The question was at which share of In replaced by Al InAs (zinc blende) would have a Debye temperature of 311 K, to within 7 K. Calculations with PET-OMAD-S in UPET were used to answer it. The only settings at which runs could be carried out were 0, 25, 50, 75 and 100 %.

At 0 %, the first calculation gave 237 K. With the first result too low at the outermost setting, only one direction was left to search. I then ran 50 %, and it gave 278 K. The last two runs, joined by a straight line, pointed to about 90 %. Since the nearest available setting was 100 %, the run was made there. It gave 368 K. From a straight line through the two most recent runs, the target lay at about 68 %. The next run was made at 75 %, the nearest available setting, and gave 315 K. This was within the tolerance of the target, so the search ended.